Search among films with (110) faces that contain oxygen for a chosen ionisation energy

Among 13 films with (110) faces that contain oxygen, one is sought whose ionisation energy lies within 0.10 eV of 8.14 eV. Candidates are calculated one after the other, using HSE06 in VASP. All calculations start from structures that had been relaxed with PBEsol.

The band gaps of the candidates come from earlier calculations. They are as follows.

| candidate | crystal structure | film | band gap (eV) |
|---|---|---|---|
| Si3SO5(110) | – | 11 Å, S at the surface | 4.313 |
| MgO(110) | rock salt | 22.3 Å | 3.551 |
| NaHO(110) | P2_1/m | 9.4 Å | 4.265 |
| ZnO(110) | rock salt | 9.1 Å | 1.565 |
| KTi2AlO6(110) | Amm2 | 6.4 Å | 1.532 |
| YVO4(110) | I4_1/amd | 5.0 Å | 4.696 |
| Th5Si5Se4O16(110) | – | 13 Å, Se at the surface | 2.659 |
| Sc2Si2O7(110) | C2/m | 15.2 Å | 6.132 |
| Th5Si5S4O16(110) | – | 13 Å, S at the surface | 3.282 |
| LuVO4(110) | I4_1/amd | 9.9 Å | 4.213 |
| SiO2(110) | – | 12 Å, O at the surface | 5.817 |
| TiSiO4(110) | Imm2 | 9.7 Å | 1.984 |
| MoSnO4(110) | I4_1md | 4.7 Å | 3.777 |

Within films with (110) faces that contain oxygen, the ionisation energy is mostly higher where the band gap is larger. Earlier results show this trend. It guides which candidate comes next.

1. MoSnO4(110) is calculated first. It gives 7.30 eV.
2. Below the target. The search turns to YVO4(110), whose band gap is 4.696 eV, a larger value. Its result is 8.63 eV.
3. A linear estimate from the last two results gives a band gap of about 4.357 eV. The closest remaining candidate is Si3SO5(110), at 4.313 eV. The result is 7.89 eV.

Search closed without a match after three runs. The results so far and the search rule put the wanted band gap between 4.313 eV and 4.696 eV. No untried candidate has a band gap in that interval. The closest result was that of Si3SO5(110), at 7.89 eV.